The task here is to find the biaxial strain in the (001) plane at which RuSb2 (Pnnm) has an in-plane stress of -5.8 GPa, allowing 0.7 GPa either way. The calculations use r2SCAN in VASP 6.6.1. The settings at which I am able to carry out runs are -2, -1, +1 and +2 %.

A run at -1 % comes first, and it yields -3.5 GPa. My result is too high at this point. Since more stretching needs more tensile stress, the next setting should be -2 %. It gives -7.2 GPa. Between the neighbouring settings -2 % and -1 % the result passes -5.8 GPa, but neither of them comes within the tolerance. Of the two, -2 % is closer, giving -7.2 GPa. If I draw a straight line between them, it meets the target at roughly -1.6 %.